Screening crystals that contain zinc for a target elastic constant C44

This search covers 15 crystals that contain zinc. We seek an elastic constant C44 of 18.8 GPa within 3.0 GPa. Each candidate is calculated in turn with MACE-MPA-0 in MACE. Earlier calculations give the volume per atom of each candidate:

| candidate | structure | volume per atom (Å³) |
|---|---|---|
| Li4ZnIn2Co | R3m | 16.1 |
| Zn4CdCoAu2 | R-3m | 15.5 |
| MnZnAlCu | P4mm | 13.2 |
| Zn2TeSe | P-6m2 | 21.7 |
| Zn2BeHgS4 | P3m1 | 20.2 |
| ZnHgTeS | P-4m2 | 28.1 |
| ZnGaAgPt | F-43m | 15.9 |
| ZnCuPb2O6 | R3 | 12.5 |
| ZnGeSn2O6 | R3 | 12.6 |
| ZnCo3Ni3Pd | P4mm | 11.9 |
| ZrZn2 | cubic Laves | 16.7 |
| Mg2ZnPt3 | R-3m | 16.9 |
| HfZn2GeO6 | R3 | 10.9 |
| ZrZnCu2Se4 | I-42m | 23.9 |
| Zn4TeSe3 | P-43m | 25.3 |

This trend holds for crystals that contain zinc in earlier results: a larger volume per atom mostly means a lower elastic constant C44. It guides the next choice.

The first candidate is ZnGeSn2O6. Its elastic constant C44 comes out at 53.0 GPa. This is too high, so a crystal with a larger volume per atom is next: Zn2BeHgS4, with 20.2 Å³. It gives 24.6 GPa. A linear estimate from the last two results points to a volume per atom near 21.8 Å³. The closest remaining candidate is Zn2TeSe (21.7 Å³). Its result is 4.2 GPa. The search found no matching crystal. Judging by the results and the guiding rule, the wanted volume per atom lies between 20.2 Å³ and 21.7 Å³. The untried candidates all fall outside these limits. Of the computed crystals, Zn2BeHgS4 came nearest, at 24.6 GPa.